This section searches for the share of Cs replaced by Rb that gives CsI (CsCl type) a band gap of 4.483 eV, within 0.020 eV, using HSE06@PBE in GPAW. All structures were first relaxed with PBEsol and then used as they were. The available settings are 0, 33.3, 66.7 and 100 %. Calculations at any other setting cannot be requested.

A first run at 0 % yields 4.925 eV. The first run used the setting at one end of the available range, and its result was too high. That leaves only the settings on one side, so the workflow moves on to 33.3 %, which gives 4.732 eV. Drawing a straight line through the last two results, we expect the target near 76 %. We run the closest available setting, 66.7 %, and get 4.594 eV. A straight line through the last two runs reaches the target at about 94 %. The nearest setting available is 100 %, which gives 4.485 eV. Since this is close enough to 4.483 eV, within the tolerance, no further runs are needed. The search took four runs in total.